This section determines the strain along a shortest lattice vector under uniaxial stress at which VSnSe4 (single layer) attains a work function of 5.425 eV, within 0.004 eV, using PBEsol calculations carried out in VASP 6.6.1. Calculations are available at -2, -1, 0, +1 and +2 % and at no other settings.

A first calculation is made at -2 % and returns 5.365 eV. Since the first run sat at a limit of the range and undershot, the remaining candidates all lie on one side. Of these, 0 % comes next, with a result of 5.404 eV.

The linear estimate from the last two runs is about +1.1 %, and the nearest available setting, +1 %, yields 5.423 eV. Since this falls within the tolerance, the search is complete.

Each of the runs discussed so far appears in the table that follows, arranged in order of execution.

| strain (%) | work function (eV) |
|---|---|
| -2 | 5.365 |
| 0 | 5.404 |
| 1 | 5.423 |